**The pressure that gives CuH4C5SN3 (P2_1) a chosen volume per atom**

The target is a volume per atom of 10.2 Å³ for CuH4C5SN3 (P2_1), within 0.1 Å³. The setting to vary is pressure. Each run uses PBE+D3(BJ) in VASP 6.6.1. The settings at which a calculation may be performed are restricted to 0, 2, 4 and 6 GPa.

A first calculation at 0 GPa gives 11.4 Å³.

So far the result was too high. It is known that pressure lowers the volume per atom. That pointed to 4 GPa as the next setting. The run gave 9.8 Å³.

One result is above the target, the other below. They come from 0 GPa and 4 GPa. The next run is at 2 GPa, and it yields 10.4 Å³.

Result: no setting fits. The neighbours 2 GPa and 4 GPa straddle the target of 10.2 Å³. Both miss it by more than the tolerance. The closer value is 10.4 Å³, for 2 GPa. A straight line between the two results reaches the target at about 2.7 GPa.